We want to find the pressure that brings the volume per atom of FeSe (Cmme) to 17.164 Å³, give or take 0.070 Å³, using LDA in CP2K 2026.2. Runs can be done at 0, 1, 2 and 4 GPa, but not at any setting in between or beyond.

A first calculation at 0 GPa yields 17.635 Å³.

Physics helps here: pressure lowers the volume per atom. As the current value is too high, we move to 1 GPa. The result is 17.158 Å³.

That is close enough to the target of 17.164 Å³, so the search ends after two runs.